Suppose we need Zr2TiTaSi4 (Pm) with a volume per atom of 16.153 Å³, within 0.010 Å³. Which strain along [100] under uniaxial stress achieves this? Calculations with PBEsol in VASP will tell. Calculations are available only at the following settings: 0, +1, +2 and +3 %.

To start, we try 0 %, which gives 15.992 Å³.

Physics tells us that stretching a crystal usually gives it more volume. With the current value too low, the search moves to +2 %, which gives 16.157 Å³.

Here the result meets the target within the tolerance, and the search is complete after two runs.

Between the runs, an interpolation puts exactly 16.153 Å³ at roughly +1.95 %.